Search over biaxial strain in the (0001) plane for a given density in CuSbPCl (P3m1)

At which biaxial strain in the (0001) plane does the density of CuSbPCl (P3m1) reach 5.171 g/cm³, within 0.008 g/cm³? This is answered with PET-MAD-S 1.6+D3(BJ) calculations in UPET 0.3.1. Calculations can be carried out only at the following settings: -2.25, -1.5, -0.75 and 0 %.

Starting at 0 %, the result is 5.015 g/cm³.

So far the result is too low, and stretching a crystal usually lowers its density. This points to -1.5 % as the next setting, which yields 5.123 g/cm³.

The last two runs, joined by a straight line, put the target near -2.17 %. -2.25 % is the closest available setting and gives 5.176 g/cm³.

The search is complete, since this value is within the tolerance.